## Screening crystals that contain nickel for a given longitudinal speed of sound

Which of 9 crystals that contain nickel has a longitudinal speed of sound of 5.7 km/s, within 0.1 km/s? The longitudinal speed of sound is calculated with PBEsol in VASP, one candidate at a time.

Here are the volumes per atom of all candidates, taken from earlier calculations.

```
candidate      structure  volume per atom (Å³)
NiPt              P4/mmm                 12.83
Ni8WMo              P4/m                 11.25
NiSe         zinc blende                 18.09
InNiBi      half-Heusler                 21.26
NiMo              P4/mmm                 12.74
Sc2NiPdSb2         P-4m2                 19.58
ZnNi3         Cu3Au type                 10.93
Cs2NiF6            Fm-3m                 19.10
Sc2Ni3S2            R-3m                 14.53
```

The choice is guided by a trend seen earlier for crystals that contain nickel. Those with a larger volume per atom mostly show a lower longitudinal speed of sound. We start with Sc2NiPdSb2. Its longitudinal speed of sound comes out as 5.2 km/s. The result is too low. We move to a crystal with a smaller volume per atom, Cs2NiF6 (19.10 Å³), which gives 2.6 km/s. Contrary to the rule of thumb, Cs2NiF6 lands further from the target. The volume per atom is clearly not all that counts. We continue. Since the value lies below the target, we take ZnNi3, whose volume per atom is smaller at 10.93 Å³. Its result is 5.7 km/s. Since this lies within the tolerance, the search ends with this crystal.